Goal: find the strain along [001] under uniaxial stress that gives BaCdAsF (P4/nmm) a volume per atom of 22.90 Å³, to within 0.02 Å³. Each run is a PBEsol calculation in VASP 6.6.1. Calculations exist for 0, +1, +2 and +3 % and for no other settings.

The first run, at 0 %, gives 22.55 Å³. The value so far is too low. Since stretching a crystal usually gives it more volume, the next setting is +1 %. It gives 22.66 Å³. The linear estimate is about +3.2 %. We use +3 %, the nearest setting, and obtain 22.89 Å³. This is within the tolerance, so the search ends.